The share of S replaced by Se giving an effective electron mass of 0.218 mₑ ± 0.010 mₑ for NaLiS2 (P3m1) is sought. Runs are made with PBE+D3(BJ) in VASP. Prior to these calculations, all structures had been relaxed with PBE. Runs are possible only at the following settings: 0, 25, 50, 75 and 100 %.

Starting at 50 %, a value of 0.352 mₑ is found. Result too high. A second setting, 0 %, is tested to fix the direction. It gives 0.494 mₑ. The last two runs, joined by a straight line, put the target near 97 %. At 100 %, the nearest available setting, 0.214 mₑ is obtained. This meets the target of 0.218 mₑ within the tolerance. No further runs were made.